**Finding the pressure at which CaS (rock salt) attains a chosen minimum direct gap**

At what pressure does CaS (rock salt) reach a minimum direct gap of 5.368 eV, within 0.006 eV? I addressed this with a series of GLLB-SC calculations in GPAW. I took the crystal structures from earlier relaxations performed with r2SCAN. Calculations can be carried out only at the following settings: 0, 0.5, 1, 1.5 and 2 GPa.

My first run used 1.5 GPa and gave a value of 5.393 eV.

With the result above the target and no direction yet known, I tried 2 GPa next, which gave 5.365 eV.

This is close enough to 5.368 eV to fall within the tolerance, so no further runs were needed.

Interpolating between the runs, exactly 5.368 eV would be reached at about 1.946 GPa.